The question is what biaxial strain in the (0001) plane brings the volume per atom of BaCd2P2 (P-3m1) to 25.036 Å³, give or take 0.050 Å³. It is settled by PBE+D3(BJ) calculations in CP2K. Runs are possible only at -2.4, -1.6, -0.8 and 0 %.

At -1.6 %, the first calculation gives 24.914 Å³.

0 % is tried next because the value so far is too low and stretching a crystal usually gives it more volume. The result is 25.445 Å³.

With the target between the results at -1.6 % and 0 %, the run at -0.8 % comes next and gives 25.189 Å³.

Closest result: -1.6 %, at 24.914 Å³. It is still outside the tolerance. The target of 25.036 Å³ falls between the results for the neighbouring settings -1.6 % and -0.8 %, and a straight line between them reaches it at about -1.25 %. No setting fits.